**Finding the share of Mo replaced by W that gives AlMo3 (Immm) a chosen density of states near the Fermi level**

The goal here is to find the share of Mo replaced by W at which AlMo3 (Immm) has a density of states near the Fermi level of 0.638 states/eV per atom, within 0.005 states/eV per atom. We answer this with WC, using FLEUR. The crystal structures were relaxed beforehand with r2SCAN, a different method from the one used for these calculations. You may choose only among 0, 33.3, 66.7 and 100 %, since no other settings can be run.

The first run, at 100 %, gives 0.617 states/eV per atom.

The first run was made at an extreme setting, and the result was below the target. This leaves settings on one side only. We therefore try 66.7 % next and obtain 0.636 states/eV per atom.

That is close enough to 0.638 states/eV per atom, and no further runs are needed.